Problem: from 13 crystals of three elements, find a crystal with a maximum zone-centre phonon frequency without LO shift of 228 cm⁻¹ (tolerance 20 cm⁻¹). The maximum zone-centre phonon frequency without LO shift is computed with PBEsol in the unnamed plane-wave code for one candidate at a time.

Known mean atomic masses of the candidates:

| candidate | mean atomic mass (u) |
|---|---|
| Pb6As3P (R-3m) | 150 |
| Ti3Rh2Mo (P4/mmm) | 74 |
| Ti3Ni2Mo (P4/mmm) | 59 |
| InCuAg2 (Pmm2) | 99 |
| NbBiO4 (I4_1/a) | 61 |
| NbRhIr2 (P4/mmm) | 145 |
| Sc4InN5 (C2/m) | 36 |
| BiFeO3 (R3c) | 63 |
| VMoN2 (P-6m2) | 44 |
| TiAl4Cu (I4/mmm) | 37 |
| Sc2GeTe (R-3m) | 73 |
| ZnNiAg2 (P4/mmm) | 85 |
| Ag2SnTe3 (Cmc2_1) | 120 |

For crystals of three elements, earlier results suggest that a higher mean atomic mass usually comes with a lower maximum zone-centre phonon frequency without LO shift, so the choice follows that trend.

1. For Pb6As3P, chosen first, the result is 175 cm⁻¹.
2. The result is below the target. The next candidate should have a lower mean atomic mass, and NbRhIr2 (mean atomic mass 145 u) gives 206 cm⁻¹.
3. The value is too low. Moving to a lower mean atomic mass, we calculate Ag2SnTe3, whose mean atomic mass is 120 u, and obtain 188 cm⁻¹.
4. The result for Ag2SnTe3 departs from the expected trend and takes the value away from the target, so the mean atomic mass cannot be all that matters. The search continues. A candidate with a lower mean atomic mass should bring the value up. The next one is InCuAg2, whose mean atomic mass is 99 u, and it gives 186 cm⁻¹.
5. The result for InCuAg2 does not follow the rule of thumb, since it is further from the target. The mean atomic mass is only part of the picture, and the search goes on. Since the value falls short of the target, we turn to a crystal with a lower mean atomic mass, ZnNiAg2 (85 u). Its result is 215 cm⁻¹.

The search ends here after five runs: this crystal meets the target.